Goal: a defect formation energy of 12.22 eV, within 0.50 eV, among 16 tin vacancies. The defect formation energy comes from PBEsol calculations in VASP, one candidate at a time.

The following table shows the outward shift of the neighbours of the candidates, as obtained in earlier calculations.

| candidate | crystal structure | defect | mean outward shift of neighbours (Å) |
|---|---|---|---|
| SnGeSiC | P3m1 | Sn vacancy (site 2 of 3), cell of 35 atoms | -0.126 |
| RbKSn2O3 | R-3m | Sn vacancy, cell of 27 atoms | 0.231 |
| BaSnO3 | cubic perovskite | Sn vacancy, cell of 39 atoms | 0.095 |
| Sr2SnS4 | Ama2 | Sn vacancy, cell of 27 atoms | -0.648 |
| Si4SnC5 | R3m | Sn vacancy, cell of 39 atoms | -0.037 |
| TiPtSn | half-Heusler | Sn vacancy, cell of 23 atoms | -0.007 |
| MgSnN2 | P-6m2 | Sn vacancy, cell of 31 atoms | 0.103 |
| TiFe2Sn | Heusler | Sn vacancy, cell of 31 atoms | -0.107 |
| Si2SnO6 | C2/c | Sn vacancy, cell of 35 atoms | 0.038 |
| Sc3SnC | Pm-3m | Sn vacancy, cell of 34 atoms | 0.027 |
| HfGeSn2O8 | Immm | Sn vacancy, cell of 23 atoms | 0.163 |
| K2SnO3 | Pnma | Sn vacancy, cell of 23 atoms | 0.524 |
| HfSnO4 | Cmmm | Sn vacancy, cell of 23 atoms | 0.186 |
| Sn3TeSeS | P3m1 | Sn vacancy (next to 3 S and 3 Se), cell of 23 atoms | 0.125 |
| AuSn2 | fluorite | Sn vacancy, cell of 23 atoms | 0.029 |
| Zr2SnC | P6_3/mmc | Sn vacancy, cell of 31 atoms | -0.008 |

For tin vacancies, those whose outward shift of the neighbours is larger have mostly had a defect formation energy that is higher as well, according to earlier results. That guides which candidate comes next. The first candidate is the Sn vacancy in BaSnO3, and its defect formation energy comes out as 10.61 eV. That is too low, so the next candidate should have a larger outward shift of the neighbours: the Sn vacancy in HfSnO4, with 0.186 Å. It gives 12.17 eV. This is the crystal that was looked for, so the search ends here.